**Screening crystals of four elements by formation energy**

Aim: among 9 crystals of four elements, find one with a formation energy of -0.7835 eV/atom, within 0.1000 eV/atom. Candidates are calculated one by one with PBEsol in VASP. Each candidate has a known volume per atom from earlier calculations. They are as follows.

```
candidate          volume per atom (Å³)
MgZn3Cd3Se7 (R3m)                 25.36
InNiCuSn (F-43m)                  17.08
In5Sb2AsN2 (C2)                   24.04
La2TiVO6 (Fm-3m)                  11.69
Mg3Zn2Cd4Se9 (Cm)                 26.13
YSc2GaN4 (Imm2)                   11.75
La2YScO6 (P3m1)                   13.97
Zr2CoNiO6 (R3)                    11.21
Al4GaInP6 (Cm)                    21.14
```

For crystals of four elements, earlier results link a larger volume per atom with a higher formation energy in most cases. That trend steers the choice of candidate.

For La2YScO6, the first candidate, the formation energy is -3.4936 eV/atom. Too low. The next candidate should have a larger volume per atom, so Mg3Zn2Cd4Se9 (26.13 Å³) is tried. It gives -0.7955 eV/atom. Having found the crystal that meets the target, the search stops after two runs.